### Adjusting the biaxial strain in the (11-20) plane to set the density of HgZnTe2 (R3m)

We sought the biaxial strain in the (11-20) plane at which the density of HgZnTe2 (R3m) reaches 6.62 g/cm³, within 0.01 g/cm³, using PBEsol calculations in SIESTA 5.4.2. Runs can be carried out only at -1, 0, +1 and +2 %, with no intermediate settings.

The search starts at 0 % with a result of 6.70 g/cm³. With the current value too high, the choice of the next setting follows from the fact that stretching a crystal usually lowers its density. Accordingly, +2 % is calculated next and yields 6.56 g/cm³. The linear estimate based on the last two runs is about +1.1 %, and the closest setting that can be used, +1 %, gives 6.63 g/cm³. The value is within the tolerance, which ends the search.